The question addressed here is at which biaxial strain in the (100) plane the density of NbRu2Mo (P4/mmm) reaches 10.755 g/cm³, within 0.020 g/cm³, and it is answered by PBEsol calculations in VASP 6.6.1. Calculations are available only at -0.75, 0, +0.75 and +1.5 %, so the answer can be given only in terms of these settings.

The first setting tried is 0 %, which gives 10.885 g/cm³.

It is established that stretching a crystal usually lowers its density. As the value found up to this point is too high, the search continued at +1.5 %, where the calculation gave 10.713 g/cm³.

Because the results at 0 % and +1.5 % lie on either side of the target, +0.75 %, a setting between the two, is chosen next, and it gives 10.795 g/cm³.

At this point the search stops without success. The results for +0.75 % and +1.5 % enclose the target of 10.755 g/cm³, yet these neighbouring settings both miss the tolerance. Of the two, +0.75 % comes closest with 10.795 g/cm³, and a linear estimate between them puts the target at approximately +1.12 %.

Taken together, the runs of this section appear in the following table in chronological order.

```
strain (%)  density (g/cm³)
0                    10.885
1.5                  10.713
0.75                 10.795
```